## Dependence of the lattice parameter a of Al4In2Sb3N3 (P3m1) on pressure

Calculations with rVV10+SOC in the unnamed plane-wave code are used to find the pressure at which the lattice parameter a of Al4In2Sb3N3 (P3m1) is 3.2669 Å, within 0.0060 Å. Only the settings 0, 2, 4 and 6 GPa are accessible to the calculations.

Starting at 0 GPa, the calculation returns 3.2839 Å. The current value is too high. It is known that pressure usually shortens the lattice parameters. The search therefore moves to 4 GPa, which yields 3.2289 Å. Linear estimation from the last two results places the target near 1.2 GPa. The closest setting available is 2 GPa, where the value is 3.2550 Å. No available setting meets the tolerance. The neighbouring settings 0 GPa and 2 GPa bracket the target of 3.2669 Å, and of these 2 GPa comes closest, with 3.2550 Å. Interpolating linearly between them gives an estimate of about 1.2 GPa.